Using PET-OMat-S in UPET, we calculate the elastic constant C11 of 11 crystals that contain lead one by one until we find a value within 10 GPa of 222 GPa.

Earlier calculations give the following values of volume per atom for the candidates:

\begin{tabular}{lrr}
\hline
candidate & structure & volume per atom (Å³) \\
\hline
Si5Pb3C4 & P3m1 & 17.663 \\
ThIrPb & P-62m & 23.921 \\
Ge3Pb & P6\_3mc & 28.662 \\
NaPbSb & P4/nmm & 34.633 \\
AuPb & NiAs type & 26.580 \\
ZnPb2Te2Se & I4/mmm & 31.906 \\
PbC3 & P-4m2 & 12.094 \\
Si3Pb2C5 & P3m1 & 13.581 \\
ZnPbS2 & R-3m & 21.423 \\
HgPdPb4 & I422 & 27.390 \\
HgPb3Te4 & R-3m & 33.831 \\
\hline
\end{tabular}

In earlier results for crystals that contain lead, candidates with a larger volume per atom mostly showed a lower elastic constant C11. That trend guides the selection here. Run 1: HgPdPb4, giving 72 GPa. The result falls short, so we pick Si5Pb3C4, with a smaller volume per atom of 17.663 Å³. Its result is 117 GPa. That is below the target, so the next candidate should have a smaller volume per atom: PbC3, whose volume per atom is 12.094 Å³. It gives 391 GPa. The last two results, joined by a straight line, indicate a volume per atom of about 15.529 Å³. The next candidate is therefore Si3Pb2C5, whose volume per atom of 13.581 Å³ is closest, and the calculation gives 276 GPa. After four runs, the search stops here without a match. To meet the target of 222 GPa, the volume per atom would need to lie between 13.581 Å³ and 17.663 Å³, and no untried candidate has a value in that window. The nearest we came was Si3Pb2C5, with 276 GPa.